The density of states near the Fermi level of crystals of space group P6/mmm and the search for a target value

Here 9 crystals of space group P6/mmm are screened for a density of states near the Fermi level of 0.767 states/eV per atom, within 0.020 states/eV per atom. The density of states near the Fermi level of each candidate is computed separately with revPBE in GPAW.

Earlier calculations give the mean nearest-neighbour distance of every candidate. These values are collected in the table below.

```
candidate  mean nearest-neighbour distance (Å)
ScB2                                    2.0614
YPt5                                    2.7654
VAl2                                    2.5923
CaPt5                                   2.7819
ScC2                                    1.9031
ScP2                                    2.5608
VB2                                     1.9301
LiPt5                                   2.7421
LaPt5                                   2.8040
```

Earlier results for crystals of space group P6/mmm point to a relation between mean nearest-neighbour distance and density of states near the Fermi level. A larger mean nearest-neighbour distance mostly comes with a higher density of states near the Fermi level. The search is guided by this relation.

LiPt5 is calculated first. The result is 0.734 states/eV per atom.

Being below the target, this calls for a candidate with a larger mean nearest-neighbour distance. LaPt5, at 2.8040 Å, gives 0.761 states/eV per atom.

This crystal is therefore the one that was sought.